We search 13 films with (010) faces for an ionisation energy of 5.7 eV, allowing 0.1 eV either way. One candidate at a time, the ionisation energy is calculated with rev-vdW-DF2 in CP2K 2026.2. All calculations start from crystal structures relaxed with r2SCAN. The table below gives the band gap for each candidate, taken from earlier calculations.

```
candidate       crystal structure    film  band gap (eV)
MgSiN2(010)                Pna2_1   9.7 Å           2.88
AlGa3PN3(010)                  Cm   8.3 Å           1.19
Sr3As4(010)                  Fdd2   8.9 Å           0.65
RuPSe(010)                 P2_1/c   5.9 Å           0.22
TaTlS3(010)                  Pnma   6.9 Å           2.03
BaTiAg2S4(010)               I222   3.5 Å           1.59
ScAl5N6(010)                 C2/m  13.2 Å           0.99
Sc3In2N5(010)                Immm   9.1 Å           1.27
Al4GaSb5(010)                Imm2  10.9 Å           0.62
LiInSe2(010)               Pna2_1   4.2 Å           2.18
GaIn2AsP2(010)               Imm2  18.4 Å           0.64
Al2GaAsP2(010)               Imm2   7.8 Å           1.25
GaAlN2(010)                    Cm   7.9 Å           2.16
```

We can use what earlier results tell us about films with (010) faces. In these, the ones with a larger band gap mostly also have a higher ionisation energy, and this steers the search. Our first calculation is for Sc3In2N5(010), with a result of 4.3 eV. The result is below the target. We therefore move to a larger band gap and try MgSiN2(010) (2.88 eV), which gives 5.7 eV. That makes this crystal the one we wanted, and the search is done.